Searching among crystals of space group R-3m for a crystal with a target elastic constant C11

This experiment searches 11 crystals of space group R-3m for an elastic constant C11 of 131 GPa, allowing 7 GPa either way. Each candidate is calculated separately with SevenNet-0, using SevenNet. For each candidate, the table lists the volume per atom obtained in earlier calculations.

```
candidate   volume per atom (Å³)
Mg2SeS                    19.411
ZnGeTe2                   25.608
CuSbF4                    13.821
Sc4InN5                   11.726
Sc3Zn2AlO8                11.618
NaCu3O2                   14.685
Mg2Ti3GaO8                11.117
KBiO2                     18.028
LiBiO2                    13.689
NaBiO2                    15.575
InAg3O2                   18.475
```

Among crystals of space group R-3m, a larger volume per atom has mostly gone together with a lower elastic constant C11 in earlier results. The search uses this as a guide.

We start with Mg2SeS. Its elastic constant C11 comes out as 114 GPa. The result lies below the target, which points to a smaller volume per atom. The next candidate is InAg3O2, with 18.475 Å³, and it gives 61 GPa. This runs against the rule of thumb: the result for InAg3O2 lies further from the target. The volume per atom is therefore not the only thing that matters, and the search proceeds. Because the last result falls short of the target, NaCu3O2 is taken next for its smaller volume per atom of 14.685 Å³. Its result is 81 GPa. The value is too low. We move to a smaller volume per atom and take Sc4InN5 (11.726 Å³), which gives 313 GPa. The straight line through the two latest results reaches the target at a volume per atom near 14.047 Å³, so CuSbF4, at 13.821 Å³ the nearest remaining choice, is calculated next. It gives 127 GPa. The deviation is within the tolerance. The crystal sought has therefore been found after five runs.